Ga2O3 (C2/m): finding the biaxial strain in the (001) plane that gives a chosen band gap

We seek the biaxial strain in the (001) plane at which the band gap of Ga2O3 (C2/m) comes to 1.644 eV, within 0.050 eV. Each run is a calculation with PBEsol in Quantum ESPRESSO. The available runs are limited to 0, +1.5, +3 and +4.5 %.

The search starts at +1.5 %, where the value is 2.033 eV. The value exceeds the target. To learn the direction, we try 0 %, which gives 2.234 eV.

A straight line through the last two runs reaches the target at about +4.4 %. The nearest available setting is +4.5 %, and it gives 1.509 eV. A linear estimate from the last two runs puts the target near +3.7 %. We run at +3 %, the closest available setting, and obtain 1.780 eV. The settings +3 % and +4.5 % are neighbours in the list of those available. The target of 1.644 eV lies between their results. Neither result falls within the tolerance. The closer of the two is +4.5 %, with 1.509 eV. A straight line between the two results reaches the target at about +3.8 %.